A target pressure of 3.2 GPa for CuAu (P4/mmm), within 0.3 GPa, is approached by varying the uniaxial strain along z, with each run computed using PBE in the unnamed code. Only the settings -3, -2.5, -2, -1.5, -1, -0.5, +0.5, +1, +2, +2.5 and +3 % were accessible to the calculations.

The search is started at +0.5 %, where -0.7 GPa is obtained. Because stretching a crystal lowers the pressure in it and the current value was too low, -0.5 % was chosen for the next run, giving 0.7 GPa.

A straight line through the last two runs reaches the target at about -2.29 %. The nearest available setting, -2.5 %, gives 3.8 GPa. The target is estimated at roughly -2.11 % by a straight line through the last two points. The calculation is performed at the nearest available setting, -2 %, giving 3.0 GPa. The target of 3.2 GPa is thus met within the tolerance, and no further runs were required.